Using PBEsol in GPAW, runs at several settings of the thickness of a film with (11-20) faces are made until the band gap of Zn4Te2SeS (P3m1) lies within 0.1 eV of 2.8 eV. The available settings are limited to 4.1, 6.1, 8.2 and 10.2 Å.

The search begins at 6.1 Å, with a result of 2.2 eV.

The result is too low. With only one point the direction is unknown, so the next run is at 10.2 Å, giving 1.7 eV.

The value moved away from the target. A run on the other side, at 4.1 Å, gives 2.8 eV.

This run is within the tolerance, and the search concludes after three runs.

Below, the runs described in this section are listed in the order of execution.

| thickness (Å) | band gap (eV) |
|---|---|
| 6.1 | 2.2 |
| 10.2 | 1.7 |
| 4.1 | 2.8 |